Which of the crystals that contain oxygen has the wanted mean nearest-neighbour distance

The task is to find, among 8 crystals that contain oxygen, a crystal with a mean nearest-neighbour distance of 2.7283 Å, give or take 0.0060 Å. We compute the candidates one by one with PBE in VASP 6.6.1. We already have the mean atomic mass for each crystal, listed below.

| candidate | structure | mean atomic mass (u) |
|---|---|---|
| NaLiV4O8 | F-43m | 25.8 |
| Ca8Bi3SbO2 | Amm2 | 78.7 |
| ScGaAu2O4 | P-3m1 | 71.6 |
| LuYNb2O8 | P1 | 48.1 |
| Sc2O3 | P6/mmm | 27.6 |
| MgSnO2 | Ama2 | 43.8 |
| NbInO4 | P2_1/c | 45.3 |
| Si3GeO8 | Immm | 23.7 |

Earlier results show a trend for crystals that contain oxygen. A higher mean atomic mass usually comes with a larger mean nearest-neighbour distance. We choose candidates with this in mind.

We calculate ScGaAu2O4 first and get 2.0726 Å. The value is below the target. We move to a higher mean atomic mass and try Ca8Bi3SbO2 (78.7 u), which gives 2.7296 Å. The result meets the target of 2.7283 Å, so this is our crystal.